Aim: the share of Ge replaced by Si that brings the density of In2Ge2O7 (Fd-3m) to 6.16 g/cm³, within 0.03 g/cm³. Method: SevenNet-0+D3(BJ) in SevenNet. My calculations are restricted to the settings 0, 25, 50, 75 and 100 %, so I cannot evaluate any value in between.

At 75 %, the first calculation yields 6.33 g/cm³.

With the value above the target and only one run done, I probe at 100 %. The result is 6.18 g/cm³.

That meets the target of 6.16 g/cm³ within the tolerance, and the search ends after two runs.